This section follows a search for the strain along [111] under uniaxial stress that gives Al3Co (Cu3Au type) a volume per atom of 13.66 Å³, within 0.01 Å³, the volume per atom being calculated with CHGNet 0.3.0 in the chgnet package. It should be kept in mind that the available settings are restricted to -3, -1.5, 0, +1.5 and +3 %, and no calculation can be performed between or beyond them.

Starting at 0 %, one obtains 13.71 Å³. It is known that stretching a crystal usually gives it more volume. With the current value too high, this fixes the side on which the search must continue, and the run with -3 % returned 13.64 Å³. A straight line through the last two runs reaches the target at about -2.1 %. The nearest available setting is -1.5 %, which gives 13.67 Å³. That is close enough to 13.66 Å³, so no further run is needed.